Search over biaxial strain in the (001) plane for a target minimum direct gap of Ga2TeSe (Ima2)

The task was to determine at which biaxial strain in the (001) plane Ga2TeSe (Ima2) has a minimum direct gap of 0.413 eV to within 0.009 eV. I answered it with mBJ runs in VASP. All structures used here had first been relaxed with HSE06. I can only run calculations at the following settings: -1.5, 0, +1.5 and +3 %.

I began with a run at -1.5 %, which gave 0.345 eV. Because the first result was too low at the extreme setting, only one side of the range is left to search. I took +1.5 % next and obtained 0.414 eV. The result lies within the tolerance of the target, so no further runs are needed. I estimate by interpolation that exactly 0.413 eV is reached at about +1.46 %.